**Screening of crystals of the WC type for a given basal-plane thermal expansion coefficient at 300 K**

Among 10 crystals of the WC type, we seek one with a basal-plane thermal expansion coefficient at 300 K of 9.6 ×10⁻⁶/K within 0.7 ×10⁻⁶/K. The calculations use PBEsol as implemented in VASP, one candidate at a time.

Previous calculations provide the shear modulus for all candidates. The table below collects them.

```
candidate  shear modulus (GPa)
TaN                        256
LiPd                        39
RuMo                       130
WC                         295
AlCu                        53
MgPt                        43
TaC                        147
TiSe                        90
MoC                        259
VN                         280
```

The choice of candidates follows a trend in earlier results for crystals of the WC type. There, a higher shear modulus mostly comes with a smaller basal-plane thermal expansion coefficient at 300 K.

We start with MgPt, which gives 20.5 ×10⁻⁶/K. The value lies above the target, so we move to a higher shear modulus. TaN has 256 GPa and gives 4.2 ×10⁻⁶/K. Since the value is below the target, we try TaC, with a lower shear modulus of 147 GPa. This gives 6.1 ×10⁻⁶/K. The result is too low. We therefore pick a crystal with a lower shear modulus: TiSe, at 90 GPa. It gives 9.7 ×10⁻⁶/K. With this result inside the tolerance, the search identifies this crystal and stops.